**Search among crystals of space group P6_3/mmc for a crystal with a given volume per atom**

We search 11 crystals of space group P6_3/mmc for a volume per atom of 12.62 Å³, within 0.80 Å³, with one PBE calculation in VASP per candidate.

For all candidates, the mean atomic mass is known beforehand and listed below.

<table>
<tr><th>candidate</th><th>mean atomic mass (u)</th></tr>
<tr><td>Si3O</td><td>25.06</td></tr>
<tr><td>CsTlSe2</td><td>123.81</td></tr>
<tr><td>NaZr3</td><td>74.17</td></tr>
<tr><td>NiCu2</td><td>61.93</td></tr>
<tr><td>Ti3W2</td><td>102.26</td></tr>
<tr><td>NdHf</td><td>161.37</td></tr>
<tr><td>GdN</td><td>85.63</td></tr>
<tr><td>Nb2O</td><td>67.27</td></tr>
<tr><td>GaAsSe3</td><td>76.31</td></tr>
<tr><td>BaB</td><td>74.07</td></tr>
<tr><td>Hf3Be</td><td>136.12</td></tr>
</table>

Previous results for crystals of space group P6_3/mmc link a higher mean atomic mass mostly to a larger volume per atom, and the choice is based on this. The search begins with GaAsSe3, with a volume per atom of 23.33 Å³. Being too high, the result calls for a lower mean atomic mass. Si3O, with 25.06 u, gives 13.13 Å³. It is thus the crystal sought, identified after two runs.